At which biaxial strain in the (010) plane does the density of CoMo2S4 (C2/m) reach 5.673 g/cm³, within 0.008 g/cm³? This was determined by GFN1-xTB calculations in tblite. The available settings are limited to -2.25, -1.5, -0.75 and 0 %.

At -1.5 %, the initial calculation yields 5.720 g/cm³. So far the value is too high. It is known that stretching a crystal usually lowers its density. The search therefore continues with 0 %, and the result is 5.617 g/cm³. A straight line through the last two runs reaches the target at about -0.82 %. The nearest available setting, -0.75 %, gives 5.669 g/cm³. As this lies within the tolerance around the target value, 5.673 g/cm³, the search stops here after three runs.